**Tuning the volume per atom of K4Li2AsP (Amm2) through the biaxial strain in the (001) plane**

We want to know the biaxial strain in the (001) plane for which the volume per atom of K4Li2AsP (Amm2) comes to 30.95 Å³ within 0.10 Å³. Calculations with PBE, carried out in Quantum ESPRESSO 7.5, will tell us. For this task, the runs have been set up at -3, -1.5, 0, +1.5 and +3 % and at no other settings.

We begin with a run at 0 %, which gives 29.81 Å³. Since the value is too low and stretching a crystal usually gives it more volume, there is no need to test settings on the other side. The next run, at +1.5 %, produces 30.39 Å³.

A linear estimate from the last two runs puts the target at roughly +2.9 %. The nearest setting available is +3 %, which gives 30.96 Å³. This lies within the tolerance of the target, so the search ends here.

Taken together, the calculations above make up the following list of runs, given in chronological order.

| strain (%) | volume per atom (Å³) |
|---|---|
| 0 | 29.81 |
| 1.5 | 30.39 |
| 3 | 30.96 |